Locating a prescribed elastic constant C11 among crystals of space group P3m1

Among 11 crystals of space group P3m1, a crystal is sought whose elastic constant C11 lies within 10.0 GPa of 285.4 GPa. The elastic constant C11 is obtained candidate by candidate from PET-MAD-S 1.6 calculations in UPET 0.3.1.

Earlier calculations provide the volume per atom for every candidate, as set out in the following table.

| candidate | volume per atom (Å³) |
|---|---|
| ZnHg2Te2S | 29.99 |
| Ta3WC2 | 13.44 |
| ScAuSe2 | 26.10 |
| InAg9SnBi | 19.43 |
| InAuS2 | 24.49 |
| Al2Ga3InN6 | 11.72 |
| AgIrRuMo | 14.98 |
| HfSi2SnC2 | 15.04 |
| ZnPbSe2 | 30.27 |
| Al5In2BN8 | 11.11 |
| SnPbSeS | 28.51 |

Among crystals of space group P3m1, earlier results indicate that a larger volume per atom mostly goes with a lower elastic constant C11. The selection of candidates is guided accordingly. The search started from ZnHg2Te2S, for which the calculated elastic constant C11 is 58.8 GPa. The last result is too low, so a crystal with a smaller volume per atom was taken next: HfSi2SnC2, with a volume per atom of 15.04 Å³. It gave 284.1 GPa. The calculation for HfSi2SnC2 gave 284.1 GPa, which meets the target. This completes the search after two runs.